Among 8 crystals that contain phosphorus, we look for one with a minimum direct gap of 1.029 eV within 0.040 eV. The minimum direct gap is calculated for one candidate at a time with LDA (VWN) in FLEUR. All crystal structures had previously been relaxed using r2SCAN.

For all candidates, the mean atomic mass is known in advance, as listed below.

```
candidate    structure  mean atomic mass (u)
CsCdP           P4/nmm                 92.10
Al2InAs2P        I-4m2                 58.27
Al2GaInP4         Amm2                 45.30
InP        zinc blende                 72.90
CdSiP2           I-42d                 50.61
LaCdPO            R-3m                 74.57
B2AsP            P-4m2                 31.88
Al4As3P           Pmm2                 45.46
```

For crystals that contain phosphorus, earlier results link the mean atomic mass to the minimum direct gap. Those with a higher mean atomic mass mostly have a smaller minimum direct gap. The search makes use of this trend.

The search starts with Al2GaInP4, which gives 1.213 eV. The value lies above the target. The next choice is Al2InAs2P, with a higher mean atomic mass of 58.27 u. It gives 1.055 eV. This crystal is the one that was sought. Its value matches the target of 1.029 eV within the tolerance.